### The biaxial strain in the (001) plane at which SiGeSn2O8 (Pm) attains a prescribed volume per atom

The biaxial strain in the (001) plane is varied until the volume per atom of SiGeSn2O8 (Pm) lies within 0.01 Å³ of 10.50 Å³. The volume per atom is obtained with PBEsol in VASP. Only the settings -1.5, -0.75, 0, +0.75 and +1.5 % are available for calculation.

The search starts at 0 %, which gives 10.37 Å³.

The search has so far given a value that is too low. We used the fact that stretching a crystal usually gives it more volume to choose the next setting. That setting is +0.75 %. The result is 10.44 Å³.

Drawing a straight line through the last two runs gives about +1.39 %. At +1.5 %, the nearest available setting, the result is 10.50 Å³.

This is within the tolerance. The search is complete.